Among 9 crystals that contain ruthenium, we search for one with a maximum zone-centre phonon frequency without LO shift of 801.30 cm⁻¹, within 30.00 cm⁻¹, calculating each candidate in turn with HSEsol in the unnamed plane-wave code.

Earlier calculations already give the volume per atom of each candidate, listed below.

\begin{tabular}{lrr}
\hline
candidate & structure & volume per atom (Å³) \\
\hline
Ta2Ru & I4/mmm & 16.08 \\
Nb2Ru & I4/mmm & 16.00 \\
AlRu & CsCl type & 12.89 \\
Ca2ScRuO6 & Fm-3m & 11.92 \\
Sr2ScRuO6 & Fm-3m & 12.32 \\
PtRu3 & Cu3Au type & 13.38 \\
RuMo & Pmma & 14.04 \\
Ba2ScRuO6 & Fm-3m & 13.00 \\
RuMo2 & I4/mmm & 14.64 \\
\hline
\end{tabular}

Earlier data on crystals that contain ruthenium suggest that the volume per atom and the maximum zone-centre phonon frequency without LO shift move apart: a larger volume per atom mostly comes with a lower maximum zone-centre phonon frequency without LO shift. The choice of candidates follows this.

The first candidate is RuMo, and its maximum zone-centre phonon frequency without LO shift comes out at 211.26 cm⁻¹. To raise the value, we try Ca2ScRuO6, with a volume per atom of 11.92 Å³, which is smaller. It returns 916.25 cm⁻¹. The last two results, joined by a straight line, suggest a volume per atom of about 12.27 Å³. Among those left, Sr2ScRuO6 (12.32 Å³) fits best. Its result is 872.93 cm⁻¹. On a straight line, the target sits at a volume per atom around 12.98 Å³. We pick Ba2ScRuO6, whose volume per atom of 13.00 Å³ comes closest, and obtain 803.95 cm⁻¹. This is the crystal the search is after, found after four runs.